**The shortest interatomic distance of Si (diamond) as a function of pressure**

At which pressure does the shortest interatomic distance of Si (diamond) come to 2.349 Å, within 0.003 Å? I answered this with LDA calculations in the unnamed plane-wave code. The settings are limited to -2, -1, 0, 0.9, 2.1, 4.5, 9, 15, 22.5 and 30 GPa, so any run has to use one of them.

At 4.5 GPa, the first run gave 2.306 Å. The value so far is too low. Since pressure usually brings the atoms closer together, I moved to 2.1 GPa, which gave 2.323 Å. Drawing a straight line through the last two results, I expected the target near -1.57 GPa. The closest setting I could use was -2 GPa, which gave 2.356 Å. Following a straight line through the last two runs leads to about -1.13 GPa. The nearest available setting, -1 GPa, gave 2.347 Å. Since this lies within the tolerance, no further runs were needed. The search took four runs in total.